# Finding a crystal of a chosen maximum atomic spin moment among crystals of space group C2/m that contain gold

A search is made among 8 crystals of space group C2/m that contain gold for a maximum atomic spin moment of 1.714 μB, within 0.050 μB. One candidate at a time is calculated, with PBEsol in VASP 6.6.1.

Earlier calculations give the following values of density of states near the Fermi level for the candidates.

| candidate | DOS within 0.2 eV of the Fermi level (states/eV per atom) |
|---|---|
| FeAu3 | 0.7 |
| CoCuAu2 | 1.0 |
| CoAgAu2 | 1.0 |
| Cr2GaAuO4 | 0.2 |
| CoAu2Rh | 1.3 |
| ZrMnAu | 0.8 |
| NiAu | 1.2 |
| Mn2Au5 | 0.3 |

Earlier results for crystals of space group C2/m that contain gold show that those with a higher density of states near the Fermi level mostly have a smaller maximum atomic spin moment. This was used to guide the choice.

A first calculation, for NiAu, gives 0.344 μB. Since the last value falls short of the target, a candidate with a lower density of states near the Fermi level is chosen. FeAu3 (0.7 states/eV per atom) gives 2.972 μB. To bring the result down, CoCuAu2 is calculated next, with a higher density of states near the Fermi level of 1.0 states/eV per atom. It gives 1.711 μB. This crystal matches the target, so the search is stopped. Total: three runs.